Selection from crystals that contain manganese on the basis of longitudinal speed of sound

We require a crystal, from 9 crystals that contain manganese, whose longitudinal speed of sound is 5.67 km/s (tolerance 0.08 km/s). Each candidate is calculated in turn with MACE 0.3.16 at the MACE-MPA-0 level.

For guidance, the mean atomic mass of each candidate, already known, is tabulated below.

| candidate | structure | mean atomic mass (u) |
|---|---|---|
| Sc3Mn3Sn2 | P-6m2 | 67.14 |
| MnCrB8 | C2/m | 19.34 |
| MnCoGe2 | P6/mmm | 64.78 |
| TiMnSb2 | P-3m1 | 86.58 |
| Mn2NiPdSb2 | R3m | 86.42 |
| MnFe7Ni5Ir | P4mm | 66.54 |
| MnNi2Pt | Pmmm | 91.85 |
| ScMnAu4 | C2/m | 147.96 |
| NaLiMn2S4 | Pm | 33.51 |

Among crystals that contain manganese, a higher mean atomic mass has generally gone with a lower longitudinal speed of sound in earlier results, and the search is steered accordingly.

The first candidate is ScMnAu4, with a longitudinal speed of sound of 3.65 km/s. This is below the target, so a crystal with a lower mean atomic mass was chosen next: MnNi2Pt, whose mean atomic mass is 91.85 u. It gives 4.95 km/s. The straight line through the two latest results meets the target at a mean atomic mass of about 60.77 u. Among the remaining crystals MnCoGe2, with 64.78 u, is closest, and its result is 5.62 km/s. That matches the target of 5.67 km/s, so this is the crystal being looked for.